This search covers 14 crystals of space group Amm2. The target is an effective hole mass of 0.347 mₑ, within 0.060 mₑ. SCAN calculations in VASP are run for one candidate at a time. Structural relaxation was done separately, using r2SCAN.

The band gap of each candidate is known from earlier calculations. The values are listed below.

```
candidate	band gap (eV)
MgHfTiO5	3.43
AlInB2P4	0.72
AlGa2InP4	1.59
SnAs2H5CI3	0.89
KHf2BiO6	3.89
SnP2H5CI3	1.24
KLaHf2O6	4.03
ZrTiGe2O6	2.74
ZrSiGe2O6	2.95
Ca8BiAs3O2	1.48
KScHf2O6	3.90
ZrHfGe2O6	2.78
KYHf2O6	4.50
Ca8Bi3AsO2	1.19
```

For crystals of space group Amm2, earlier results link the band gap and the effective hole mass. Where the band gap is larger, the effective hole mass is mostly larger. This guides the selection.

The search begins with MgHfTiO5, which gives an effective hole mass of 2.999 mₑ.

This is too high. A crystal with a smaller band gap is next: AlInB2P4, with 0.72 eV. It gives 0.305 mₑ.

This is the crystal that was looked for. No further candidates need to be checked.